The aim is to find the biaxial strain in the (001) plane at which Hf3PbO8 (Immm) attains a minimum direct gap of 1.38 eV, to within 0.04 eV. Calculations with rev-vdW-DF2 in CP2K provide the answer. Runs are available at -3, -2, -1 and 0 % and at no other settings.

The first run, at 0 %, gives 1.09 eV.

The initial run, at the extreme setting, undershoots. Since nothing lies further out, the search continues inward with -1 %, which returns 1.27 eV.

The linear estimate from the last two runs points to about -1.6 %. We run the nearest available setting, -2 %, and obtain 1.45 eV.

The search ends without a match. Settings -2 % and -1 % bracket the target of 1.38 eV, yet both miss it by more than the tolerance. The nearer result belongs to -2 %, at 1.45 eV, and a straight line through the two results crosses the target at about -1.6 %.